I want to find which of the 12 crystals of three elements reaches a minimum direct gap of 1.775 eV, within 0.100 eV. To answer this I calculate one candidate at a time with HSEsol in VASP 6.6.1. Structural relaxation was done separately, with r2SCAN, before the calculations reported here. The mean atomic mass of each candidate is known in advance, as listed here.

```
candidate	structure	mean atomic mass (u)
InAgSe2	I-42d	95
CoAsS	Pmn2_1	55
Cd2Pb3Se5	C2/m	124
AlInAs2	P3m1	73
Cs2SnCl6	Fm-3m	66
CaTiO3	cubic perovskite	27
VGaO4	Cmmm	31
HfGaAu	half-Heusler	148
NaLiTe2	P6_3/mmc	71
PbTiO3	cubic perovskite	61
MgTiO3	R-3	24
Zn3SeS2	P6_3mc	57
```

Earlier results for crystals of three elements show that those with a higher mean atomic mass mostly have a smaller minimum direct gap. This relation guides the choice among the candidates.

For Cd2Pb3Se5, the first candidate, I get 1.596 eV. Below the target, so next comes InAgSe2, whose mean atomic mass is lower at 95 u. It gives 0.815 eV. The result for InAgSe2 moved away from the target, against the rule of thumb, so mean atomic mass is not the only factor. I continue the search. Since the result is below the target, I picked a crystal with a lower mean atomic mass: NaLiTe2, at 71 u. It gives 0.777 eV. Contrary to the rule, NaLiTe2 ends up further from the target. Mean atomic mass does not decide everything, and the search goes on. Since the result is below the target, I picked a crystal with a lower mean atomic mass: CoAsS, at 55 u. It gives 1.714 eV. This crystal meets the criterion, so I stopped after four runs.